# The mean nearest-neighbour distance of crystals of four elements and the choice of a candidate

This search covers 9 crystals of four elements. The target is a mean nearest-neighbour distance of 1.84 Å, within 0.02 Å, calculated with PBE in VASP for one candidate at a time.

The table below gives the known mean atomic mass of every candidate.

| candidate | structure | mean atomic mass (u) |
|---|---|---|
| AlIn4BiP4 | Cm | 82 |
| ZrHf2SiO8 | I-4m2 | 50 |
| HfVSiGe | Pmm2 | 83 |
| Co4Ni2Cu5Pt | Pmm2 | 72 |
| In3B3AsP5 | P3m1 | 51 |
| CdRuAsP | R3m | 80 |
| CdSn4Te4S | R3m | 113 |
| Zn3CdSeS3 | Amm2 | 60 |
| Ti3Pd2PtGe3 | Amm2 | 85 |

Earlier results for crystals of four elements show that those with a higher mean atomic mass mostly have a larger mean nearest-neighbour distance. This guides the choice of candidates. The search begins with Co4Ni2Cu5Pt. Its mean nearest-neighbour distance is calculated as 2.50 Å. The value lies above the target. The next candidate has a lower mean atomic mass: ZrHf2SiO8, at 50 u, which gives 1.85 Å. This lies within the tolerance of the target, and the crystal is the one looked for. The search ends after two runs.